For Ge2Sb4Te5Se3 (R3m), the biaxial strain in the (0001) plane is sought at which the density amounts to 6.06 g/cm³, with a tolerance of 0.01 g/cm³. Calculations with rev-vdW-DF2 in VASP serve to find it. The settings open to calculation are restricted to 0, +0.75, +1.5 and +2.25 %.

A first calculation is made at 0 %, giving 6.14 g/cm³. The value obtained so far is too high. Since stretching a crystal usually lowers its density, the next run is made at +0.75 %, which gives 6.10 g/cm³.

A straight line drawn through the last two points meets the target at about +1.50 %. The next run is carried out at the nearest available setting, +1.5 %, with the result 6.06 g/cm³. With this result the target of 6.06 g/cm³ is reached within the tolerance, and the search is ended.